At what pressure does the Fermi velocity of PtRu (WC type) reach 3.657 ×10⁵ m/s, to within 0.006 ×10⁵ m/s? We answer this with r2SCAN calculations in GPAW 26.7.0. Calculations are available only at 0, 2, 4, 6 and 8 GPa, so the answer has to be one of these settings.

The first run, at 0 GPa, gives 3.610 ×10⁵ m/s. Too low at the outermost setting: the remaining candidates all lie on one side. Moving to 4 GPa, we obtain 3.674 ×10⁵ m/s. Drawing a straight line through the last two results, we expect the target near 2.9 GPa. We therefore run at 2 GPa, the closest available setting, and obtain 3.642 ×10⁵ m/s. Neither 2 GPa nor 4 GPa gives a result within the tolerance, although 3.657 ×10⁵ m/s lies between their results and the two are adjacent settings. The best we can report is 2 GPa, with 3.642 ×10⁵ m/s. A linear estimate places the target near 2.9 GPa.